## Crystals that contain arsenic: screening by band gap

The question here is which of the 10 crystals that contain arsenic comes to a band gap of 1.40 eV, to within 0.03 eV. Calculations are done one candidate at a time, with G0W0@PBEsol in VASP 6.6.1. The crystal structures had been relaxed beforehand with PBE, not with the method used for these calculations.

The mean atomic mass of each candidate is already known and is listed below.

```
candidate           mean atomic mass (u)
Al2AsP (P3m1)                       40.0
Li3As (P6_3/mmc)                    23.9
BAs (wurtzite)                      42.9
Al2AsP (P-4m2)                      40.0
B2SbAs (P-4m2)                      54.6
Al4SbAs3 (Amm2)                     56.8
AlGa2As3 (Imm2)                     65.2
Na4Au2SbAs (Amm2)                   85.3
Al3GaSb2As2 (Fmm2)                  68.0
AlIn2As2P (Cm)                      72.9
```

The choice was guided by earlier results for crystals that contain arsenic: where the mean atomic mass is higher, the band gap is mostly smaller.

1. The first candidate is Al2AsP (P3m1), with a band gap of 2.26 eV.
2. Too high. Moving to a higher mean atomic mass, the search takes AlIn2As2P, at 72.9 u, which returns 0.99 eV.
3. Taking the last two results as points on a straight line places the target at a mean atomic mass near 62.3 u. With 65.2 u, AlGa2As3 is the nearest remaining candidate. It gives 1.41 eV.

The search ends with this crystal, whose result is within the tolerance.